The goal is an elastic constant C12 of 32.11 GPa, within 2.00 GPa. The candidates are 9 crystals of space group Fm-3m that contain nitrogen. We calculate them one after the other with PET-OMat-S, using UPET 0.3.1. The table below shows the formation energy for each candidate. These values come from earlier calculations.

| candidate | formation energy (eV/atom) |
|---|---|
| Y2Sc6CN | -0.329 |
| Ca6BiSbN2 | -1.071 |
| Sc6Cr2CN | -0.328 |
| Sc6Al2CN | -0.867 |
| Ca6PbBiN2 | -0.912 |
| Lu2Sc6CN | -0.348 |
| Cu6Br3N | 0.203 |
| Ca6SnBiN2 | -0.940 |
| Mn8N | -0.161 |

Earlier results for crystals of space group Fm-3m that contain nitrogen show a pattern. Those with a higher formation energy mostly have a higher elastic constant C12. This guides our choice. We start with Sc6Al2CN. Its elastic constant C12 comes out as 42.90 GPa. Too high. We move to a lower formation energy and choose Ca6BiSbN2, whose formation energy is -1.071 eV/atom. The result is 23.81 GPa. The linear estimate for the formation energy is about -0.982 eV/atom. No crystal left matches it exactly. Ca6SnBiN2 comes closest with -0.940 eV/atom and gives 30.81 GPa. This is the crystal we were looking for.